### A crystal with a chosen defect formation energy among tungsten vacancies in crystals that contain sulfur

Among 12 tungsten vacancies in crystals that contain sulfur, we search for a defect formation energy of 5.93 eV, with a tolerance of 0.06 eV. The defect formation energy is calculated for one candidate after another, with PBE+D3(BJ) in GPAW 26.7.0.

Earlier calculations give the maximum shift of a host atom for each candidate. They are listed in the table below.

```
candidate  crystal structure                                                               defect  max. shift of a host atom (Å)
WMoTe2S2                P3m1                                          W vacancy, cell of 23 atoms                          0.300
NbW3Se3S5                 Cm                   W vacancy (next to 5 S and 1 Se), cell of 23 atoms                          0.437
WMoSeS3                 P3m1                            W vacancy (site 1 of 2), cell of 35 atoms                          0.080
W4Se3S5                   Pm                            W vacancy (site 2 of 4), cell of 23 atoms                          0.490
WSeS                   P-3m1                            W vacancy (next to 6 S), cell of 35 atoms                          0.309
TaWS4                  P-6m2                                          W vacancy, cell of 23 atoms                          0.083
ZrWS4                  P-6m2                                          W vacancy, cell of 23 atoms                          0.103
NbWS4                  P-6m2                                          W vacancy, cell of 23 atoms                          0.083
W4TeS7                  P3m1                            W vacancy (site 3 of 4), cell of 35 atoms                          0.318
TaNbW2S8                Imm2                                          W vacancy, cell of 23 atoms                          0.432
TaWSe2S2               P-6m2                                          W vacancy, cell of 23 atoms                          0.093
WMoS4                  P-6m2  W vacancy, +3% biaxial strain in the (0001) plane, cell of 23 atoms                          0.085
```

The choice was guided by earlier results for tungsten vacancies in crystals that contain sulfur. In that group, those with a larger maximum shift of a host atom mostly have a lower defect formation energy.

1. We start with the W vacancy in TaWS4. The result is 6.34 eV.
2. This is too high. So we pick a crystal with a larger maximum shift of a host atom: the W vacancy in ZrWS4, with 0.103 Å. It gives 5.91 eV.

It meets the target within the tolerance. The search needed two runs to find this crystal.